The aim was an in-plane stress of 2.6 GPa for TiH (P4_2/mmc), within 0.5 GPa, by varying the biaxial strain in the (001) plane. Calculations used r2SCAN in GPAW. Only -2.4, -1.2, +1.2 and +2.4 % are available as settings for the runs.

Starting at -1.2 %, we obtain -2.5 GPa.

It is known that more stretching needs more tensile stress. The result so far was too low, so the next setting was +2.4 %. This gave 4.3 GPa.

A straight line through the last two runs points to about +1.5 %. The run at +1.2 %, the nearest setting, gives 2.3 GPa.

This is within the tolerance, and the search ends.